Among 11 films with (111) faces that contain cobalt, the task is to find one with a density of states near the Fermi level of 1.16 states/eV per atom, within 0.02 states/eV per atom. Candidates were run with PBE in VASP, one by one.

Previous calculations already provide the mean nearest-neighbour distance for all candidates. They are collected in the table.

\begin{tabular}{lrrr}
\hline
candidate & crystal structure & film & mean nearest-neighbour distance (Å) \\
\hline
Nb2Co3Ir3(111) & – & 9 Å, Co at the surface & 2.5534 \\
Co3Ru2(111) & – & 10 Å, Ru at the surface & 2.4427 \\
Co3Cu2(111) & – & 10 Å, Cu at the surface & 2.4427 \\
Co5Ni2(111) & – & 14 Å, Ni at the surface & 2.4720 \\
CoCu(111) & – & 8 Å, Co at the surface & 2.5216 \\
Co3Ag(111) & Cu3Au type & 6.4 Å & 2.4687 \\
CoPd(111) & – & 8 Å, Pd at the surface & 2.4575 \\
Fe5Co6Ni9(111) & – & 10 Å, Co at the surface & 2.4717 \\
Co2Ir4P3(111) & – & 10 Å, Co at the surface & 2.3702 \\
Co3Cu(111) & Cu3Au type & 4.1 Å & 2.3996 \\
CoPd3(111) & Cu3Au type & 6.7 Å & 2.6622 \\
\hline
\end{tabular}

For films with (111) faces that contain cobalt, previous calculations suggest a simple rule: where the mean nearest-neighbour distance is larger, the density of states near the Fermi level is mostly higher. The next candidate is picked accordingly.

The search begins with CoCu(111), which gives 1.05 states/eV per atom. The result lies below the target. We therefore moved to a larger mean nearest-neighbour distance and tried Nb2Co3Ir3(111) (2.5534 Å), which gives 1.11 states/eV per atom. Too low, so we looked for a larger mean nearest-neighbour distance. The choice is CoPd3(111), whose mean nearest-neighbour distance is 2.6622 Å, and the result is 1.44 states/eV per atom. Result: none. Judging by the results so far and the search rule, the mean nearest-neighbour distance of the wanted crystal should be between 2.5534 Å and 2.6622 Å. No candidate left to try has a mean nearest-neighbour distance in that range. The best result, 1.11 states/eV per atom, belongs to Nb2Co3Ir3(111).